Runs with PBEsol in Quantum ESPRESSO 7.5 determine the biaxial strain in the (001) plane at which GaAlN2 (P-4m2) has a mean nearest-neighbour distance of 1.9032 Å, within 0.0006 Å. Runs are possible at -1, -0.5, 0, +0.5 and +1 % only.

The first run, at +1 %, gives 1.9149 Å. The current value is too high. It is known that stretching a crystal usually moves its atoms apart. This points the search to +0.5 %, and the run there gives 1.9118 Å. A straight line through the two latest results meets the target near -0.89 %. The closest available setting is -1 %, which gives 1.9033 Å. This meets the target of 1.9032 Å within the tolerance, so no further run follows.